Si3GeO8 (Immm): finding the biaxial strain in the (001) plane that gives the wanted density

To find the biaxial strain in the (001) plane at which the density of Si3GeO8 (Immm) comes to 4.612 g/cm³, give or take 0.009 g/cm³, I did a series of RPBE+D3 runs in VASP. I have 0, +0.75, +1.5 and +2.25 % to choose from when setting up runs, and nothing in between.

I began with +2.25 % and got 4.490 g/cm³. The result so far is too low. Since stretching a crystal usually lowers its density, I moved to +1.5 %, which gives 4.548 g/cm³.

Drawing a straight line through the last two results puts the target near +0.67 %. So next is +0.75 %, giving 4.607 g/cm³. That is within the tolerance, so the search ends here.